Which of 12 crystals of space group Pm has a volume per atom of 25.5 Å³, within 0.8 Å³? To find out, the volume per atom is calculated for one candidate at a time with PBEsol in Quantum ESPRESSO. The mean atomic mass is already known for every candidate, and the table below lists it.

```
candidate	mean atomic mass (u)
Al3GaSb2As2	68.00
HfTi3Si2Ge2	65.44
SiC3N4	15.02
Mg3HgSe4	73.67
Sr6Ca3La5	95.75
Zr2NbCN2	52.56
GaIn2BN4	45.78
Mn4S5O3	35.67
CuAu3Pd2Si3Sb	107.33
NiPd2PtSi4	72.37
Mg5Cd2Hg3TeSeS8	70.56
AlGaIn2Sb4	101.67
```

In earlier results for crystals of space group Pm, a higher mean atomic mass has mostly been accompanied by a larger volume per atom. We use this trend to decide which of the candidates to examine.

The search begins with Mg3HgSe4, which yields 26.8 Å³. Being above the target, the result points toward a lower mean atomic mass, so we calculate Mg5Cd2Hg3TeSeS8 (70.56 u) and find 25.0 Å³. This is within the tolerance around the target of 25.5 Å³, so the crystal sought has been found.